Problem: at which biaxial strain in the (001) plane does the mean nearest-neighbour distance of MgCr2O4 (I4_1/amd) reach 1.978 Å, within 0.001 Å? We answer this with calculations using r2SCAN in VASP. The calculations are limited to the settings 0, +1, +2 and +3 %.

The first run is at +2 %. It gives 1.983 Å. We have a value that is too high. It is known that stretching a crystal usually moves its atoms apart. That points the search toward 0 %. With 0 % we obtain 1.972 Å. From the last two points, a straight line predicts the target at roughly +1.1 %. We choose +1 %, which is closest. The result is 1.977 Å. The value matches the target within the tolerance. The search is complete after three runs.